### MgSiP2 (I-42d): search over strain along [001] under uniaxial stress for a target uniaxial stress

Aim of this series: the strain along [001] under uniaxial stress giving MgSiP2 (I-42d) a uniaxial stress of -0.64 GPa within 0.07 GPa, found from runs with SCAN in VASP. The runs were limited to -1.6, -0.8, +0.8 and +1.6 %. No other settings were possible.

Run 1 was made at +1.6 % and gave 0.74 GPa. Result too high. Because more stretching needs more tensile stress, the search moved to -0.8 %, which returned -0.33 GPa. Fitting a straight line to the last two runs gave about -1.50 %. The closest setting on hand, -1.6 %, was run next and gave -0.64 GPa. That met the target within the tolerance. The search was closed after three runs.